## On the biaxial strain in its plane required for a given film height of ZnWO4 (single layer)

At what biaxial strain in its plane does the film height of ZnWO4 (single layer) reach 4.32 Å, to within 0.01 Å? This question is addressed here by calculations with PET-OMAD-S in UPET. The set of settings at which calculations were possible is limited to -1, 0, +1 and +2 %.

The first calculation, at 0 %, gives 4.43 Å. This value is too high. Since a single run does not indicate in which direction to proceed, a second calculation is made at +2 %, which yields 4.32 Å. The target is thus reached within the tolerance, and the search ends here.